The question is which of 10 crystals of space group P3m1 has an effective electron mass of 1.025 mₑ, within 0.030 mₑ. We calculate the effective electron mass one candidate at a time, with PBEsol in VASP.

The following table lists the band gap for each candidate, taken from earlier calculations.

```
candidate    band gap (eV)
BaTiSe3              0.496
YGa2N3               1.307
Hf2SnPb3O9           2.966
YAl4InN6             1.519
Y3Sc2InN6            0.416
MgCd5Te3Se3          0.300
Y2ScAlIn4N8          0.844
Mg3TeSe2             1.581
ZrHfGeO6             2.143
Cd4Te3Se             0.322
```

For crystals of space group P3m1, earlier results suggest that where the band gap is larger, the effective electron mass is mostly larger as well. That points us toward the next candidate.

For Y2ScAlIn4N8, the first candidate, the effective electron mass is 0.164 mₑ. Since the value is too low, we pick a candidate with a larger band gap. That is ZrHfGeO6, at 2.143 eV, which yields 1.034 mₑ. So this is the crystal in question, and no further candidates need to be checked.